At which biaxial strain in the (0001) plane does the mean nearest-neighbour distance of AgAu2Sn (P-6m2) reach 2.761 Å, within 0.001 Å? Calculations with PET-OMAD-S in UPET are used to answer this question. Calculations are available only at the following settings: -2, -1, 0, +1 and +2 %.

At 0 %, the starting point, the calculation returns 2.749 Å. Because the value is below the target and its trend is not yet known, the next run is placed at -2 %. It gives 2.761 Å. The value is acceptably close to 2.761 Å, and no further runs are required.